To find the biaxial strain in the (110) plane at which TiN (rock salt) attains a maximum zone-centre phonon frequency without LO shift of 280 cm⁻¹, within 1 cm⁻¹, we performed a series of GFN1-xTB calculations with tblite. Since runs are possible only at 0, +1, +2 and +3 %, the answer is restricted to these values.

The first calculation, at 0 %, gives 286 cm⁻¹.

With the first run at the edge of the range giving too high a value, the search could continue in one direction only, and the run at +1 % then gave 284 cm⁻¹.

A straight line through the last two results reaches the target at about +3.0 %. The nearest available setting is +3 %, which gives 276 cm⁻¹.

The straight line defined by the last two results crosses the target at approximately +2.0 %, so the next run was made at +2 %, the nearest available setting. It yields 280 cm⁻¹.

This is close enough to the target of 280 cm⁻¹ to fall within the tolerance, which ended the search.

For completeness, every run discussed in this section is collected in the following table, arranged in the order in which it was carried out.

| strain (%) | max. phonon at Γ, no LO shift (cm⁻¹) |
|---|---|
| 0 | 286 |
| 1 | 284 |
| 3 | 276 |
| 2 | 280 |